**Choice of the biaxial strain in the (0001) plane for a given band gap of Zr2PtS6 (P-31m)**

At which biaxial strain in the (0001) plane does the band gap of Zr2PtS6 (P-31m) reach 4.24 eV, within 0.01 eV? We answer this with M06-2X calculations in VASP 6.6.1. Relaxation of the structures was done earlier with HSE06+D3, not with the method used here. Calculations can be done at -1, 0, +1 and +2 % only.

A first calculation at 0 % yields 4.28 eV. The result exceeds the target. With one point the direction is unknown, so we try +2 %, which gives 4.33 eV. A linear estimate from the last two runs puts the target near -1.6 %. We run at -1 %, the closest setting, and get 4.24 eV. This lies within the tolerance. The search stops here, after three runs.